**Exercise: setting the mean nearest-neighbour distance of ZrMoN2 (P-6m2) by changing the biaxial strain in the (0001) plane**

In this exercise, we look for the biaxial strain in the (0001) plane at which ZrMoN2 (P-6m2) has a mean nearest-neighbour distance of 2.172 Å, to within 0.001 Å. The calculations use PET-OMAD-S in UPET. In this exercise, calculations are limited to -1, -0.5, 0, +0.5 and +1 %.

Our first run is at 0 %. The result is 2.178 Å.
The current value is too high. We know that stretching a crystal usually moves its atoms apart. That points to -1 % as the next setting, and it gives 2.172 Å.
The result is within the tolerance, and the search is finished after two runs.